Searching among crystals of space group Pn-3m for a wanted formation energy

Our goal is a formation energy of -1.08 eV/atom, within 0.06 eV/atom, and the candidates are 13 crystals of space group Pn-3m. Each is calculated separately with r2SCAN using VASP 6.6.1. The table below lists, for each candidate, the mean nearest-neighbour distance obtained in earlier calculations.

```
candidate  mean nearest-neighbour distance (Å)
Co2SiGe3                                 2.392
Cd3As2                                   2.766
Hg3As2                                   2.811
Na2O                                     2.160
Hg3Sb2                                   2.957
GeC2N4                                   1.283
Hg3P2                                    2.730
Na3LiO2                                  2.307
K3LiO2                                   2.655
Pd2Si3Ge                                 2.526
Ru2Si3Ge                                 2.468
Ni2Si3Ge                                 2.367
LiAg3O2                                  2.414
```

Among crystals of space group Pn-3m, a larger mean nearest-neighbour distance has mostly gone together with a higher formation energy in earlier results, and the search uses this to decide which candidate to try.

For the first candidate, Co2SiGe3, the formation energy is found to be -0.10 eV/atom. Since the value lies above the target, we turn to a crystal with a smaller mean nearest-neighbour distance, namely Na2O with 2.160 Å, and obtain -1.09 eV/atom. This crystal is therefore the one the search was looking for.